### Finding the thickness of a film with (001) faces that gives AlAs (Pa-3) a chosen ionisation energy

Runs with LDA in GPAW 26.7.0 are used to find the thickness of a film with (001) faces that brings the ionisation energy of AlAs (Pa-3) to 5.814 eV, within 0.010 eV. All structures had first been relaxed, using r2SCAN. The choice is limited to 3.5, 7, 10.4 and 13.9 Å, since runs are possible only there.

Starting at 10.4 Å, the value is 5.609 eV. The value is too low. With one run the direction is unknown, so a second is made at 13.9 Å, giving 5.497 eV. Since the last step went the wrong way, 3.5 Å, on the other side, comes next and gives 5.809 eV. That is close enough to 5.814 eV. The search needed three runs in all.